### Which of the crystals of three elements has the wanted longitudinal speed of sound: work so far

Among 9 crystals of three elements, we want one with a longitudinal speed of sound of 6.2 km/s, accepting a deviation of up to 0.1 km/s. The candidates are run one by one with r2SCAN in GPAW.

We start from the volume per atom of each candidate, which earlier calculations provide:

| candidate | structure | volume per atom (Å³) |
|---|---|---|
| AlIn2As3 | P3m1 | 26.48 |
| MnCo2Si | Heusler | 10.98 |
| GaIn3H12 | R-3m | 15.60 |
| LiMgSn | half-Heusler | 21.76 |
| VFeSb | half-Heusler | 15.94 |
| CoRu2W | P4/mmm | 13.27 |
| GaInS3 | R3c | 20.18 |
| NaGaS2 | I-42d | 22.93 |
| InTlTe2 | I4/mcm | 33.79 |

Earlier results for crystals of three elements show that those with a larger volume per atom mostly have a lower longitudinal speed of sound. We use this to guide the choice of candidates.

The first candidate is InTlTe2, and its longitudinal speed of sound comes out as 2.4 km/s.

The result is below the target, which points to a crystal with a smaller volume per atom. Next is GaIn3H12 (15.60 Å³), giving 4.7 km/s.

Since the value is too low, we picked MnCo2Si, which has a smaller volume per atom of 10.98 Å³. The result is 7.3 km/s.

From a linear estimate through the last two points, the target corresponds to a volume per atom near 12.93 Å³. The closest candidate left is CoRu2W, at 13.27 Å³, which yields 6.2 km/s.

That matches the target of 6.2 km/s within the tolerance, and the search ends after four runs.